**Finding the biaxial strain in its plane that gives SnSe2 (single layer) a chosen electron affinity**

For SnSe2 (single layer), the question is which biaxial strain in its plane gives an electron affinity of 5.393 eV within 0.010 eV. It is answered with r2SCAN calculations, run in VASP 6.6.1. The choice is limited to 0, +1.5, +3 and +6 %, since these are the only settings at which runs can be made.

Starting at 0 %, the calculation gives 5.239 eV.
A result below the target from the first run, made at an extreme setting, leaves only one side of the range to explore. The search therefore moves to +1.5 %, where the value is 5.319 eV.
A linear estimate from the last two results places the target near +2.9 %, so the next run is at +3 %, the closest setting. It gives 5.391 eV.
This is close enough to the target to fall within the tolerance, and the search finishes with three runs.